The target was a substitution energy of 7.59 eV, with a tolerance of 0.30 eV, and the candidates were 11 bismuth-doped crystals. Each run used PET-OMat-S in UPET 0.3.1 and covered a single candidate.

From earlier calculations, the distance to the site's neighbours was available for all candidates, as shown here.

| candidate | crystal structure | defect | mean distance to neighbours (Å) |
|---|---|---|---|
| MgAu2Sn2Pb | R3m | Bi-doped, cell of 24 atoms | 3.2884 |
| ZrTiGe2O8 | Immm | Bi-doped, cell of 36 atoms | 2.2066 |
| Mg2Pd3Si | R-3m | Bi-doped, cell of 24 atoms | 2.7037 |
| ZrO2 | rutile | Bi-doped, cell of 24 atoms | 2.2483 |
| Mg2TiSiO6 | R3 | Bi-doped, cell of 40 atoms | 2.2268 |
| Zn6TeSeS4 | P3m1 | Bi-doped, cell of 48 atoms | 2.6759 |
| SnPb3TeSe3 | Cm | Bi-doped, cell of 32 atoms | 3.1688 |
| LuSc2F9 | Cmmm | Bi-doped, cell of 24 atoms | 2.2459 |
| LaY2AlO6 | R3 | Bi-doped, cell of 30 atoms | 2.3858 |
| TaW5Mo2 | Pm | Bi-doped, cell of 32 atoms | 2.8478 |
| Zr2HfTiO8 | Pm | Bi-doped, cell of 48 atoms | 2.3785 |

Among bismuth-doped crystals, earlier results showed that the substitution energy was mostly lower where the distance to the site's neighbours was larger. The search followed this trend.

Starting with Bi-doped Zn6TeSeS4, we found a substitution energy of 1.58 eV.

The value lay below the target, so the search moved to a smaller distance to the site's neighbours. For Bi-doped Mg2TiSiO6, with 2.2268 Å, the calculation gave 7.58 eV.

For Bi-doped Mg2TiSiO6, the calculation gave 7.58 eV, which met the target of 7.59 eV.